Density across crystals that contain tellurium

I used PBE in VASP 6.6.1 to find which of 8 crystals that contain tellurium reaches a density of 4.61 g/cm³. The tolerance was 0.08 g/cm³, and each run covered one candidate.

This table lists the known mean atomic mass of every candidate.

```
candidate,mean atomic mass (u)
BeTe3 (C2),98.0
Na3ScTe (P4mm),48.3
Na2P2Te (I4/mmm),47.1
Ti2Te (Pn-3m),74.4
Be3Te2O (P6/mmm),49.7
Y2Te (antifluorite),101.8
SnTe3 (I4mm),125.4
SnTe (Cccm),123.2
```

Earlier results for crystals that contain tellurium show that those with a higher mean atomic mass mostly have a higher density. I used that to choose among the candidates.

SnTe3 came first. Its density is 6.31 g/cm³. The result is above the target. I moved to a crystal with a lower mean atomic mass, BeTe3 with 98.0 u. It comes out at 5.48 g/cm³. A straight line through the last two results puts the target at a mean atomic mass of about 69.3 u. Ti2Te comes nearest among those left, at 74.4 u. It gives 3.64 g/cm³. The short answer is that the search found nothing. In total it took three runs. Based on what we computed and on the search rule, the mean atomic mass we need lies between 74.4 u and 98.0 u. I went through the candidates we had not tried yet. None of them has a mean atomic mass in that range. The best we got was 5.48 g/cm³, for BeTe3.